The aim was a band gap of 2.061 eV for SrTi2PbO6 (Amm2), within 0.030 eV, by adjusting the biaxial strain in the (001) plane. All runs were PBE calculations in VASP 6.6.1. I should mention that the crystal structures were relaxed beforehand with PBEsol, not with the method used here. We can run at -3, -2, -1 and 0 %, but not at anything in between or beyond those.

At 0 %, the starting point, the result was 1.683 eV.

The first run used a setting at one end of the range, and its result was too low. That leaves only the settings on one side, so I tried -1 % next, which gave 1.806 eV.

A linear estimate from the last two points puts the target at roughly -3.1 %, so the next run was at -3 %, the closest available setting, giving 2.252 eV.

Drawing a straight line through the last two results gives about -2.1 % for the target. The closest setting I could use was -2 %, and there the result was 2.046 eV.

That falls within the tolerance, so no further runs were needed.